Calculations with PET-OMAD-S in UPET were used to find the pressure at which CuI (zinc blende) has a density of 6.098 g/cm³, within 0.010 g/cm³. Calculations are available only at 0, 0.5, 1 and 2 GPa.

At 0 GPa, the first calculation gave 5.985 g/cm³. So far the result is too low. It is known that pressure raises the density. The search therefore moves to 0.5 GPa. There the value is 6.045 g/cm³. The last two runs define a straight line that meets the target at roughly 0.94 GPa. The nearest setting we could use was 1 GPa, and it gave 6.103 g/cm³. This lies within the tolerance of the target value. No further runs are needed.